Calculations with PET-MAD-S 1.6 in UPET were used to find the share of Si replaced by Sn at which Si3N4 (P6_3/m) has a lattice parameter c of 3.36 Å, within 0.03 Å. Only 0, 16.7, 66.7, 83.3 and 100 % are available as settings for these runs.

At 16.7 %, the first run gave 2.98 Å. Too low a value was obtained, and one run does not show which way to go. A second run at 66.7 % gave 3.23 Å. By a linear estimate through the last two runs, about 93 % would be needed. At 100 %, the nearest setting available, 3.44 Å was obtained. The last two runs, joined by a straight line, reach the target at about 87 %. The run at 83.3 %, the nearest available setting, gave 3.34 Å. With this result the target of 3.36 Å is reached within the tolerance, and the search was ended after four runs.